# Finding the strain along [111] under uniaxial stress at which InB3P4 (P-43m) reaches a target volume per atom

This section determines which strain along [111] under uniaxial stress brings the volume per atom of InB3P4 (P-43m) to 15.13 Å³ within 0.01 Å³, using PBE in VASP 6.6.1. Calculations are available only at 0, +0.8, +1.6 and +2.4 %.

At 0 %, the starting point, the value is 14.98 Å³. So far the value is too low. It is known that stretching a crystal usually gives it more volume. The next run accordingly used +1.6 % and obtained 15.13 Å³. This satisfies the tolerance around the target 15.13 Å³, and the search concludes after two runs.